Matching a required surface energy within films with (11-20) faces

Sought: one of 11 films with (11-20) faces with a surface energy of 0.489 J/m², within 0.060 J/m². Candidates are calculated one at a time with SevenNet-l3i5 in SevenNet 0.13.0. Earlier calculations provide the mean nearest-neighbour distance listed below for each candidate.

| candidate | crystal structure | film | mean nearest-neighbour distance (Å) |
|---|---|---|---|
| Ga2In3AsP4(11-20) | R3m | 4.1 Å | 2.415 |
| GaIn2Te2Se(11-20) | P3m1 | 6.3 Å | 2.775 |
| BN(11-20) | wurtzite | 6.4 Å | 1.497 |
| CoNiAs2(11-20) | P-3m1 | 9.0 Å | 2.327 |
| YAlO3(11-20) | R-3c | 5.3 Å | 1.927 |
| YScInN3(11-20) | P3m1 | 6.7 Å | 2.162 |
| GaInSb2(11-20) | P3m1 | 4.5 Å | 2.698 |
| Li4Mg2GaAu(11-20) | R3m | 9.2 Å | 2.721 |
| La2MgHfO6(11-20) | R-3 | 5.7 Å | 2.077 |
| ZnAlInO4(11-20) | R3m | 8.2 Å | 1.925 |
| Cs2O(11-20) | R-3m | 8.5 Å | 2.646 |

For films with (11-20) faces, earlier results link a larger mean nearest-neighbour distance to a lower surface energy in most cases. The choice follows this rule.

Starting with GaInSb2(11-20) gives a surface energy of 0.294 J/m².

The value lies below the target, so Cs2O(11-20) is chosen for its smaller mean nearest-neighbour distance, 2.646 Å. It yields 0.184 J/m².

Cs2O(11-20) gives a result further from the target, contrary to the rule of thumb. So more than mean nearest-neighbour distance matters. Because the result is too low, we move to a smaller mean nearest-neighbour distance and choose CoNiAs2(11-20) (2.327 Å). Its result is 0.990 J/m².

The last two results, joined by a straight line, suggest a mean nearest-neighbour distance of about 2.525 Å. The nearest candidate still available is Ga2In3AsP4(11-20) at 2.415 Å. It gives 0.467 J/m².

The result is within the tolerance. This crystal is the one sought, found after four runs.